The target is a volume per atom of 17.528 Å³ for CuCSN (R3m), within 0.100 Å³. The corresponding share of S replaced by Se is located by a sequence of r2SCAN calculations in the unnamed code. Calculations can be carried out only at 0, 25, 50, 75 and 100 %.

The search begins at 75 %, where the value is 18.861 Å³. The value exceeds the target. Since one run does not indicate the direction of change, a second calculation is made at 25 %. It gives 17.569 Å³. Since this is within the tolerance, the search terminates here, having required two runs.